At which strain along [0001] under uniaxial stress does GaInP2 (P3m1) attain a phonon-limited electron mobility at 300 K along the stress of 1047.38 cm²/(V s), within 50.00 cm²/(V s)? The question was addressed by a series of PBEsol calculations in Quantum ESPRESSO. For the mobility, the bands were fitted to HSE06 in VASP, and the electron–phonon couplings come from a GGA in Quantum ESPRESSO. Of all conceivable settings, runs are possible only at -1, -0.5, 0, +0.5 and +1 %.

The first setting tested was 0 %, giving 1519.50 cm²/(V s). The value exceeds the target, and with a single point the direction of change is unknown. A second calculation at −1 % gave 1072.72 cm²/(V s). This lies within the tolerance, and the search was completed.